**A search for band gap among crystals of 5 elements**

Among 12 crystals of 5 elements, which one reaches a band gap of 2.82 eV, within 0.10 eV? Calculations with PBE in VASP 6.6.1 go through them one at a time. Each candidate's formation energy is available from earlier work, summarised here:

| candidate | structure | formation energy (eV/atom) |
|---|---|---|
| LaYAlGaO6 | R3 | -2.976 |
| MgZnSiGeN4 | P1 | -0.682 |
| AlIn6BP6N2 | Imm2 | -0.098 |
| LuYIr6B3C | P-6m2 | -0.488 |
| AlGaIn2As2P2 | Cm | -0.319 |
| BaSrHfTiO6 | Amm2 | -3.248 |
| Cd2Sn2TeSeS2 | Pmm2 | -0.373 |
| SrZrTiPbO6 | Pmm2 | -2.815 |
| MgZn3Ge2Sn2N8 | P1 | -0.151 |
| AlGa3AsPN2 | Cm | -0.341 |
| Rb2Al2BiSbO7 | P3m1 | -2.107 |
| Al2Ga2SiGeO10 | P1 | -2.350 |

Among crystals of 5 elements, a higher formation energy has mostly gone with a smaller band gap in earlier results. That is used here to pick candidates.

Candidate one is AlIn6BP6N2, and it gives 0.00 eV. Too low, so the next pick has a lower formation energy. That is Rb2Al2BiSbO7, at -2.107 eV/atom, and it comes out at 3.26 eV. That is too high, so a crystal with a higher formation energy is next: MgZnSiGeN4, whose formation energy is -0.682 eV/atom. It gives 2.79 eV. After three runs, the answer is MgZnSiGeN4, whose result of 2.79 eV meets the target of 2.82 eV.